The aim is to find the strain along [001] under uniaxial stress at which the density of Si4Ge3SnC2 (Cm) reaches 4.474 g/cm³, to within 0.004 g/cm³. The density is calculated with GFN1-xTB in tblite 0.8.0. Calculations are available only at the following settings: -2, -1, 0, +1 and +2 %.

The first setting tried is -1 %, and the value there is 4.455 g/cm³. It is known that stretching a crystal usually lowers its density. With the current value too low, the next run therefore uses -2 % and returns 4.476 g/cm³. This value is acceptable, being within the tolerance, and the search concludes with two runs in all. Interpolated between the runs, the setting for exactly 4.474 g/cm³ is about -1.90 %.